The pressure is sought at which the band gap of NaBr (rock salt) comes to 8.26 eV, within 0.02 eV. The band gap is calculated with GLLB-SC in GPAW. Before these calculations, the structures had been relaxed with PBE. Given: calculations can be carried out at 0, 2, 4, 6 and 8 GPa and at no intermediate or further setting.

Starting at 4 GPa: 8.08 eV. Since the value is too low and one run cannot show the direction, the next run is at 2 GPa. It gives 7.94 eV. By a straight line through the last two points, the target lies at about 6.6 GPa. Next run at 6 GPa, the nearest possible setting, gives 8.21 eV. Not yet at the target, though moving toward it. Run at 8 GPa: 8.33 eV. No setting meets the target. The neighbouring settings 6 GPa and 8 GPa give results on either side of 8.26 eV, but neither lies within the tolerance. The closer is 6 GPa, with 8.21 eV. Linear interpolation between the two results reaches the target at about 6.8 GPa.